We seek, among 16 crystals that contain iridium, a crystal whose net spin moment per atom is 2.426 μB, to within 0.040 μB. Candidates are calculated one after another with r2SCAN in VASP 6.6.1. The structures used here come from an earlier relaxation with PBEsol. The density of states near the Fermi level of each candidate has been calculated before. The table that follows reports these results.

```
candidate   structure  DOS within 0.2 eV of the Fermi level (states/eV per atom)
Co3IrSi3Ge         Pm                                                       0.30
FeNiPtIr         P2/m                                                       0.66
Al4Co2NiIr       Pmm2                                                       0.26
Co2NiIr          P3m1                                                       0.86
Mn2Ir7          P-31m                                                       0.78
NiCuIr           P3m1                                                       0.78
GdScIr4         F-43m                                                       0.57
Al3CoNiIr        P3m1                                                       0.27
CdCoIrSi         P4mm                                                       0.30
Ni2Cu2Ir       I4/mmm                                                       1.17
Dy2NiIr       Heusler                                                       3.45
Co3IrSi4           Pm                                                       0.28
Al2Co3Ir3       P-6m2                                                       0.73
Co4PdPt2Ir       P2/m                                                       0.81
Co2NiIr         P-6m2                                                       0.78
CoIr2Ru2          R3m                                                       0.97
```

Earlier work on crystals that contain iridium shows a common tendency. Those with the higher density of states near the Fermi level mostly also have the larger net spin moment per atom. The next candidate is chosen with this in mind. The search starts with Co3IrSi3Ge. The result is 0.164 μB. This is too low, so a crystal with a higher density of states near the Fermi level comes next. It is Dy2NiIr, with a density of states near the Fermi level of 3.45 states/eV per atom, and it gives 2.441 μB. This value is close enough to the target of 2.426 μB. The search among the crystals ends here.